# The biaxial strain in the (001) plane required for a chosen volume per atom in Ni3PtSi2Ge2 (Pm)

The volume per atom of Ni3PtSi2Ge2 (Pm) depends on the biaxial strain in the (001) plane. We seek the setting that gives 13.80 Å³, within 0.01 Å³, using calculations with SevenNet-l3i5 in SevenNet. The search is restricted to the settings at which runs can be performed, namely -0.75, 0, +0.75 and +1.5 %.

We begin at 0 %, which yields 13.74 Å³. Because stretching a crystal usually gives it more volume, a result that is too low tells us on which side of the current setting to look. The next run uses +0.75 % and yields 13.80 Å³. This lies within the tolerance of the target, and the search ends here after two runs.